Calculations with BLYP in SIESTA are used, one candidate at a time, to find which of 11 crystals of the Cu3Au type has a Fermi velocity of 3.12 ×10⁵ m/s to within 0.10 ×10⁵ m/s. All calculations start from structures relaxed earlier with PBEsol. The mean atomic mass is already known for every candidate and is listed below.

| candidate | mean atomic mass (u) |
|---|---|
| VPt3 | 159.0 |
| NbRh3 | 100.4 |
| Co3Rh | 69.9 |
| TiRh3 | 89.1 |
| Ni3Sn | 73.7 |
| Ru3Ge | 94.0 |
| AgW3 | 164.8 |
| Fe3Ge | 60.0 |
| HfRh3 | 121.8 |
| NbCd3 | 107.5 |
| Fe3Pt | 90.7 |

The choice of the next candidate draws on earlier results for crystals of the Cu3Au type: there, a higher mean atomic mass mostly accompanies a higher Fermi velocity. The first candidate is NbRh3, with a Fermi velocity of 5.28 ×10⁵ m/s. The result is too high, so the next candidate should have a lower mean atomic mass: Fe3Ge, at 60.0 u, which gives 2.65 ×10⁵ m/s. According to a linear estimate from the last two results, the target lies at a mean atomic mass of about 67.2 u. Among those left, Co3Rh is nearest (69.9 u) and gives 3.08 ×10⁵ m/s. This crystal is therefore the one that was sought.